To find which of 11 crystals of space group Cm came to a Debye temperature of 243.68 K, within 20.00 K, candidates were calculated singly in VASP with PBEsol.

Below, the already known mean atomic mass is listed for every candidate.

```
candidate    mean atomic mass (u)
Al6As5P                        47
Na2CdSnSe3S                    68
GaAgHg2SeS3                    94
TaNb3As2P2                     84
Mg3Zn2CdTe6                    90
TaNbP4                         66
GaAgHg2Se3S                   106
Sc3Al2InN6                     32
ZrWMoO8                        45
GaIn3N4                        59
GaAl3N4                        26
```

Among crystals of space group Cm, a higher mean atomic mass had mostly gone with a lower Debye temperature in earlier results. The choice was guided by this. For the first candidate, GaAl3N4, the result was 807.41 K. The value lay above the target, so Mg3Zn2CdTe6, with a higher mean atomic mass (90 u), followed. It gave 187.07 K. The straight line through the last two points reached the target at a mean atomic mass near 84 u. The next candidate was therefore TaNb3As2P2, whose mean atomic mass is 84 u. It gave 458.69 K. After three runs, the search ended without a match. The results so far and the rule that guided the search placed the mean atomic mass of the wanted crystal between 84 u and 90 u, but none of the untried candidates fell in that range. The closest result was that of Mg3Zn2CdTe6, at 187.07 K.